Search among crystals that contain sulfur for a given band gap

The aim is to find which of 12 crystals that contain sulfur has a band gap of 1.04 eV, within 0.07 eV. The band gap is calculated with revPBE+D3 in GPAW, one candidate at a time.

From earlier calculations, the candidates have the following mean nearest-neighbour distances.

| candidate | mean nearest-neighbour distance (Å) |
|---|---|
| AgBiS2 (R-3m) | 2.803 |
| ZnS (wurtzite) | 2.320 |
| Hg4SeS3 (P3m1) | 2.560 |
| Cd2TeS (P3m1) | 2.599 |
| Cd4SeS3 (P3m1) | 2.538 |
| AgAsS2 (R-3m) | 2.630 |
| Ga2SeS (P6_3mc) | 2.424 |
| GaSBr (Pmmn) | 2.476 |
| In2S3 (R-3c) | 2.559 |
| Zn4SeS3 (P3m1) | 2.335 |
| Hg2TeS (P3m1) | 2.619 |
| Zn2SeS (P3m1) | 2.350 |

The choice is guided by earlier results for crystals that contain sulfur: where the mean nearest-neighbour distance is larger, the band gap is mostly smaller. The first candidate is ZnS, with a band gap of 2.41 eV. Since the value exceeds the target, Hg4SeS3 follows, with a larger mean nearest-neighbour distance (2.560 Å) and a result of 0.00 eV. A straight line through the last two results puts the target at a mean nearest-neighbour distance of about 2.456 Å. Of those left, GaSBr comes nearest (2.476 Å) and gives 1.48 eV. A straight line through the last two points meets the target at a mean nearest-neighbour distance of about 2.501 Å, so Cd4SeS3 (2.538 Å) is next. It gives 1.00 eV. The result meets the target of 1.04 eV within tolerance, and the search ends with this crystal after four runs.